**Finding the strain along [0001] under uniaxial stress that gives GaN (wurtzite) a target volume per atom**

The aim here is to find the strain along [0001] under uniaxial stress at which GaN (wurtzite) has a volume per atom of 11.98 Å³, within 0.02 Å³, using PBE calculations in CP2K 2026.2. Calculations can be carried out only at -2, -1, 0, +1 and +2 %, so any answer is restricted to these settings.

At -2 %, the initial run yields 11.76 Å³. At this point the result is too low. It is known that stretching a crystal usually gives it more volume, so the search moves to 0 %, obtaining 11.90 Å³. The last two runs, joined by a straight line, point to about +1.1 %. Running at the nearest available setting, +1 %, gives 11.98 Å³. As this falls within the tolerance, the search is complete after three runs.